The question now is at which biaxial strain in the (100) plane the volume per atom of Hf4CN2 (I-4m2) reaches 13.139 Å³, to within 0.020 Å³. I answer it with PBEsol calculations in VASP 6.6.1. My calculations are limited to the following settings: -2.4, -1.6, -0.8 and 0 %.

The first run, at 0 %, gives 13.253 Å³. Since the value is too high and stretching a crystal usually gives it more volume, I shift to -0.8 %. The result there is 13.136 Å³. That meets the target 13.139 Å³ within the tolerance, and I stop.